We look for the biaxial strain in the (001) plane that brings the strain normal to the plane of GeC7 (P-43m) to 0.419 %, to within 0.040 %, with PBE calculations run in VASP 6.6.1. Runs can be done only at -1, -0.5, +0.5 and +1 %.

At −0.5 %, the first result is 0.203 %. The value so far is too low. Since a crystal that is stretched in a plane usually gets thinner across it, the next setting is −1 %, which gives 0.409 %. The result is close enough to 0.419 %, and the search ends here.